# Tuning the band gap of ZrWO5 (I4mm) by pressure

Goal: a band gap of 1.383 eV for ZrWO5 (I4mm), within 0.020 eV, by choice of pressure. The runs are done with LDA in VASP 6.6.1. The calculations can be set up for the following settings and no others: 0, 2.5, 5, 7.5 and 10 GPa.

Starting at 0 GPa gives 1.304 eV.

The first result, taken at an end of the range, was too low. This leaves only one direction open. Running with 2.5 GPa gives 1.347 eV.

A straight line through the last two points hits the target at about 4.6 GPa. At 5 GPa, the closest available, we obtain 1.395 eV.

This falls within the tolerance. The search is complete after three runs.